To find the strain along [0001] under uniaxial stress at which Hg4Te2SeS (P3m1) has a mean nearest-neighbour distance of 2.710 Å (within 0.001 Å), I did a series of r2SCAN runs with VASP 6.6.1. The set-up only allows runs at 0, +0.8, +1.6 and +2.4 %, so I can't check any intermediate values.

I started at 0 %, which gave 2.704 Å.

So far the value had come out too low. As stretching a crystal usually moves its atoms apart, the sensible next step was +1.6 %, and that run gave 2.710 Å.

That falls within the tolerance, so no further runs were needed.